Search among crystals that contain zinc for a target band gap

Among 11 crystals that contain zinc, the one with a band gap of 0.51 eV, within 0.07 eV, is sought. The band gap is calculated with PBEsol+D3 in GPAW for one candidate at a time. Prior to these calculations, all structures were relaxed with r2SCAN.

The mean atomic mass of each candidate is already known and is listed in the following table.

```
candidate           mean atomic mass (u)
Mg2ZnO3 (P-3m1)                     27.0
MgZnIn2Si2N6 (P1)                   38.3
Zn3CdO4 (P-4m2)                     46.6
ZnO (wurtzite)                      40.7
ZnHgTeS (P3m1)                     106.4
ZnCd2Hg3Te3S3 (Cm)                 114.2
ZnCd5Te6 (P31m)                    116.1
ZnCd5Te4Se2 (P3m1)                 108.0
Zn3Si2GeP6 (C2)                     42.6
ZnHgTeS (R3m)                      106.4
MgZnCu6 (P4/mmm)                    58.9
```

In earlier results for crystals that contain zinc, the band gap is mostly smaller when the mean atomic mass is higher. The selection of candidates is based on this.

For MgZnCu6, the first candidate, the calculated band gap is 0.00 eV. The last result falls short of the target. A candidate with a lower mean atomic mass is therefore calculated: ZnO (40.7 u), which yields 0.69 eV. Drawing a straight line through the last two points, the target should sit near a mean atomic mass of 45.4 u. Zn3CdO4 is nearest among those left, with 46.6 u, and comes out at 0.20 eV. From the last two results, a linear estimate points to a mean atomic mass of roughly 42.9 u. Among those left, Zn3Si2GeP6 is closest with 42.6 u. It returns 0.53 eV. The search ends here, since this crystal reaches the target of 0.51 eV within the tolerance after four runs.